## Which of the crystals that contain zirconium has the wanted density

The goal is to find which of 15 crystals that contain zirconium has a density of 4.40 g/cm³, within 0.10 g/cm³. The density is calculated with PBE in VASP 6.6.1, one candidate at a time.

The mean atomic mass is already known for every candidate. It is listed in the table below.

```
candidate,structure,mean atomic mass (u)
Zr2Ge2SO,P4mm,63
ZrCr3B2,P6/mmm,45
Zr2HfGeSe8,P-42m,89
LaZr2CuO6,P4/mmm,48
Sc4Zr2TiO12,R-3,32
ZrSi,Pnma,60
ZrZn3,Cu3Au type,72
ZrNbCN,R3m,53
ZrHfTiS6,P3m1,57
K2ZrMoO6,P4/mmm,36
ZrTi2Cd2Sn2,Fmmm,93
Zr2SiSnO8,I-4m2,38
CaZr2SnSe6,P4/mmm,82
ZrO2,Pbca,41
Zr5SiN8,F-43m,43
```

Earlier results for crystals that contain zirconium show a trend. Those with a higher mean atomic mass mostly have a higher density. We use this to guide the choice.

The first candidate is CaZr2SnSe6. Its density comes out as 4.75 g/cm³. This is too high. The next choice is ZrZn3, which has a lower mean atomic mass of 72 u. Its result is 7.06 g/cm³. Against the rule of thumb, ZrZn3 moved the result away from the target. This shows that the mean atomic mass is not all that counts. The search is not finished yet. Since the value is too high, the search moves to a lower mean atomic mass. The next candidate is Sc4Zr2TiO12, with 32 u. It gives 4.47 g/cm³. The result lies within the tolerance. This crystal is the answer, found after three runs.